### Screening crystals of three elements by net spin moment per atom

Among 10 crystals of three elements, which one reaches a net spin moment per atom of 0.435 μB within 0.030 μB? The net spin moment per atom is calculated for a single candidate at a time, using rSCAN in VASP. The calculations start from structures that had already been relaxed with PBEsol.

Earlier calculations provide the density of states near the Fermi level of every candidate. We collect them in the following table.

| candidate | DOS within 0.2 eV of the Fermi level (states/eV per atom) |
|---|---|
| RuPbO3 (cubic perovskite) | 0.3 |
| Nb4CrN5 (P-6m2) | 0.2 |
| Fe2Ni2Ru (I4mm) | 0.8 |
| Co4NiRu3 (Amm2) | 0.9 |
| Cr2AlAs (P2_1) | 0.8 |
| Co3Pd3Pt2 (P4mm) | 0.7 |
| Co5Ni2Pt3 (P4/mmm) | 1.0 |
| FeCuBr4 (Cmmm) | 0.5 |
| CrAuTe2 (P-3m1) | 0.3 |
| Pr2CuO4 (I4/mmm) | 1.8 |

For crystals of three elements, earlier results suggest that the net spin moment per atom is mostly larger where the density of states near the Fermi level is higher. We let this guide the search. We start with Fe2Ni2Ru, which gives 1.259 μB. That is too high, so next comes a crystal with a lower density of states near the Fermi level: Nb4CrN5, whose density of states near the Fermi level is 0.2 states/eV per atom. It gives 0.096 μB. The straight line through the last two results meets the target at a density of states near the Fermi level of about 0.4 states/eV per atom, so FeCuBr4, with 0.5 states/eV per atom, comes next. It gives 0.788 μB. Too high, so we move to a lower density of states near the Fermi level and try RuPbO3 (0.3 states/eV per atom). Its result is 0.429 μB. RuPbO3 meets the target with 0.429 μB, after four runs.